### The surface energy of films with (10-10) faces and the search for a match

Which of 12 films with (10-10) faces comes to a surface energy of 2.3 J/m², within 0.1 J/m², is found by calculating the candidates one after another with PBEsol in VASP. Previous calculations have established the mean nearest-neighbour distance of every candidate. These values are collected in the following table.

```
candidate          crystal structure    film  mean nearest-neighbour distance (Å)
Pt2Si(10-10)                   P-62m  22.5 Å                                 2.41
PtTe(10-10)                NiAs type   3.7 Å                                 2.72
MgSiN2(10-10)                   R-3m   5.7 Å                                 1.88
RhPb(10-10)                   P6/mmm   8.2 Å                                 2.71
CoNi2Si6(10-10)                P-3m1  13.0 Å                                 2.28
LiSbTe2(10-10)                 P-3m1  11.1 Å                                 2.89
Sn3Te2Se(10-10)                P-3m1  15.1 Å                                 2.94
Re2N(10-10)                 P6_3/mmc   7.4 Å                                 2.11
RhTe2(10-10)               CdI2 type  10.2 Å                                 2.57
ScAl3In2N6(10-10)               P31m   9.8 Å                                 1.91
BN(10-10)                   wurtzite   8.8 Å                                 1.50
InP(10-10)                  wurtzite  10.8 Å                                 2.51
```

For films with (10-10) faces, earlier results suggest a useful rule: where the mean nearest-neighbour distance is larger, the surface energy is mostly lower. This helps decide which candidate to try. Starting with RhTe2(10-10), we find a surface energy of 0.8 J/m². To bring the value up toward the target, we take ScAl3In2N6(10-10), with a smaller mean nearest-neighbour distance of 1.91 Å. Its result is 1.5 J/m². This is too low, so the next candidate should have a smaller mean nearest-neighbour distance: BN(10-10), with 1.50 Å. It gives 2.3 J/m². That result lies within the tolerance, which makes this crystal the one being sought. The search ends after three runs.